This example searches 10 crystals that contain titanium for a density of 8.1 g/cm³, within 0.2 g/cm³. Using VASP 6.6.1 with r2SCAN, we calculate the candidates one by one. The following table lists the candidates together with their mean atomic mass, which is already known.

\begin{tabular}{lr}
\hline
candidate & mean atomic mass (u) \\
\hline
TiH (P4\_2/mmc) & 24 \\
TiTaNb2Re4 (P2\_1/m) & 145 \\
ZrHfTiN3 (C2/m) & 60 \\
TiSi7C8 (P3m1) & 21 \\
Ti2NbMoC4 (P2/m) & 42 \\
TiPd (CsCl type) & 77 \\
LaTiAlPbO6 (F-43m) & 52 \\
TiMoS4 (Cmmm) & 45 \\
Sc2TiBiO6 (R3) & 44 \\
La2ScTiO6 (Fm-3m) & 47 \\
\hline
\end{tabular}

Earlier results for crystals that contain titanium show that those with a higher mean atomic mass mostly have a higher density, and this guides the choice of candidates.

1. For the first candidate, TiSi7C8, the density is 3.3 g/cm³.
2. Below the target: a higher mean atomic mass is needed, and TiPd, at 77 u, gives 8.1 g/cm³.

This crystal therefore meets the target, and the search stops after two runs.